The task was to set the biaxial strain in the (100) plane so that Ni3PdSi2Ge2 (Pm) had a volume per atom of 13.75 Å³, within 0.02 Å³. Calculations with PBE+rVV10L in VASP 6.6.1 answered it. We could run the calculations at 0, +0.8, +1.6 and +2.4 % and at no other settings.

We started at 0 %. The result was 13.62 Å³. So far the result was too low. It is known that stretching a crystal usually gives it more volume. That pointed to +0.8 % as the next setting. The run gave 13.74 Å³. That met the tolerance. The search was over after two runs.